Which biaxial strain in the (10-10) plane sets the mean nearest-neighbour distance of ZnGeN2 (R-3m) to a given value

Calculations with PBEsol in VASP 6.6.1 were used to find the biaxial strain in the (10-10) plane at which the mean nearest-neighbour distance of ZnGeN2 (R-3m) is 2.074 Å, within 0.001 Å. Only 0, +0.5, +1 and +1.5 % can be run, and nothing in between.

A first run at 0 % yields 2.078 Å. Too high at the extreme setting means the remaining settings are all on one side. The next run uses +1 % and returns 2.069 Å. A straight-line estimate through the last two runs gives about +0.44 %. Running the nearest setting, +0.5 %, yields 2.074 Å. This meets the target within the tolerance. Total: three runs.